We search 14 crystals of four elements for a maximum zone-centre phonon frequency without LO shift of 233 cm⁻¹, allowing 20 cm⁻¹. The candidates are calculated one after another with GFN1-xTB, using tblite 0.8.0. The volume per atom of the candidates, from earlier calculations, is as follows.

| candidate | volume per atom (Å³) |
|---|---|
| AlGa2BiP4 (Pm) | 22.92 |
| Al3GaInP5 (R3m) | 22.56 |
| NbMo3Se4S4 (P3m1) | 18.16 |
| Si6Ge7Sn2C (P3m1) | 22.48 |
| Al6SbAs2P3 (P3m1) | 22.03 |
| NbSi3Ge3C (R3m) | 18.79 |
| Al2In2SbAs3 (R3m) | 25.15 |
| Ga3InSbAs3 (Cm) | 25.41 |
| B4SbAs2P (R3m) | 13.60 |
| Al5Ga2Sb2As5 (R3m) | 23.61 |
| Al2Ga3As2P3 (R3m) | 22.38 |
| Si5Ge2SnC4 (P3m1) | 15.06 |
| Ga3InSbN3 (Pmm2) | 15.89 |
| Ga4SbAs2P3 (R3m) | 24.04 |

Among crystals of four elements, a larger volume per atom mostly goes with a lower maximum zone-centre phonon frequency without LO shift, according to earlier results. We use this to choose the next candidate. We begin with Ga3InSbN3. Its maximum zone-centre phonon frequency without LO shift comes out as 496 cm⁻¹. The result is above the target. We therefore turn to a crystal with a larger volume per atom, namely Al6SbAs2P3 (22.03 Å³), and obtain 462 cm⁻¹. The value exceeds the target, which points to a crystal with a larger volume per atom. Ga3InSbAs3 has 25.41 Å³, and its calculation gives 243 cm⁻¹. Since this result lies within the tolerance, this crystal is the one sought.